# Finding the share of Au replaced by Ag at which CsAuO (I4/mmm) reaches a target transverse speed of sound

The transverse speed of sound of CsAuO (I4/mmm) depends on the share of Au replaced by Ag. Using PBEsol in the unnamed code, we search for the setting that brings it to 1.284 km/s, within 0.006 km/s. Runs are available at 0, 25, 50, 75 and 100 % and at no other settings.

Starting at 75 %, the value comes out as 1.251 km/s. Too low so far. To find out which way the value moves, we try 25 % and obtain 1.187 km/s. This is further from the target than before. A run on the opposite side, at 100 %, yields 1.288 km/s. With this value the target of 1.284 km/s is met within the tolerance, and the search is finished.